The target is a density of 4.101 g/cm³ for GaInS3 (Cmc2_1), to within 0.005 g/cm³. The setting varied is biaxial strain in the (010) plane, and each run uses HSE06+D3 in VASP. Runs exist for -0.75, 0, +0.75 and +1.5 % only.

A first calculation at -0.75 % returns 4.170 g/cm³. So far the result is too high, and stretching a crystal usually lowers its density. The search therefore moves to +0.75 %, which gives 4.099 g/cm³. The search is complete after two runs, since the result lies within the tolerance. An exact value of 4.101 g/cm³ corresponds, by interpolation, to about +0.708 %.